Problem: which of 12 crystals that contain zinc has a maximum atomic spin moment of 4.32 μB within 0.20 μB? The maximum atomic spin moment is calculated one candidate at a time with rev-vdW-DF2 in VASP. Earlier calculations give the following values of volume per atom for the candidates.

```
candidate	structure	volume per atom (Å³)
ZnFePBr	R3m	17.52
ZnCu2SnO5	P3m1	12.58
Zn3CrTl2Se4	P-4m2	23.64
MnZnO2	P4mm	11.88
ZnFeTe2	P-4m2	24.86
ZnFeO2	P4/mmm	10.17
Eu2ZnSe3	I4/mmm	26.00
MnZnBr4	P2/m	25.82
Ba2ZnOsO6	Fm-3m	13.35
ZnCuSn6O8	I4mm	17.26
Zn2Cu3Ge3O8	P4mm	13.83
MnZnPBr	R3m	20.47
```

The choice is guided by earlier results for crystals that contain zinc, in which a larger volume per atom was mostly accompanied by a larger maximum atomic spin moment.

The first candidate is ZnFePBr, with a maximum atomic spin moment of 2.54 μB.

Too low. Next: Zn3CrTl2Se4, with a larger volume per atom (23.64 Å³). Result: 3.62 μB.

The result falls short of the target. The next candidate has a larger volume per atom: MnZnBr4 (25.82 Å³), giving 4.38 μB.

This crystal is the one sought, and the search ends after three runs.